## Finding the pressure at which CoNi3Si3Ge (Pm) reaches a target lattice parameter b

We determine at what pressure the lattice parameter b of CoNi3Si3Ge (Pm) comes to 3.2260 Å within a tolerance of 0.0020 Å. The calculations are carried out with PBEsol in VASP. The setup permits computations at 0, 1.5, 3 and 6 GPa, and no further settings are included in the series.

At 0 GPa, the starting point of the search, the result is 3.2469 Å. As the current result is too high and pressure usually shortens the lattice parameters, the search continues on the side this indicates, with 1.5 GPa. That run gives 3.2368 Å.

A linear estimate based on the two latest runs puts the target near 3.1 GPa. Running at 3 GPa, the nearest available setting, we obtain 3.2272 Å. With this value inside the tolerance, the search is complete after three runs.